### Searching crystals of space group Pm that contain chlorine for a target lattice parameter a

To find a crystal with a lattice parameter a of 5.892 Å (tolerance 0.070 Å) among 8 crystals of space group Pm that contain chlorine, we calculated candidates individually with PET-OMat-S+D3(BJ) in UPET. The table below lists the known mean atomic mass of each candidate.

| candidate | mean atomic mass (u) |
|---|---|
| Cs2Ag4IBrCl4 | 87 |
| Bi4Se3SCl4 | 104 |
| Bi4SeS3Cl4 | 96 |
| K2Ag4IBrCl4 | 72 |
| CsSrI2Cl | 102 |
| Be4IBr6Cl | 56 |
| ZrHfP2Cl2 | 67 |
| Sn2AsPCl2 | 69 |

Guided by earlier results for crystals of space group Pm that contain chlorine, candidates were chosen on the basis that a higher mean atomic mass mostly goes with a larger lattice parameter a among them.

1. We began with K2Ag4IBrCl4, whose lattice parameter a comes out as 6.589 Å.
2. With the value above the target, we turned to Be4IBr6Cl, whose mean atomic mass is lower at 56 u, giving 5.582 Å.
3. The result falls short of the target. Moving to a higher mean atomic mass, we calculated ZrHfP2Cl2 (67 u) and obtained 5.894 Å.

Since its value matches the target of 5.892 Å within the tolerance, this crystal is the one that was looked for.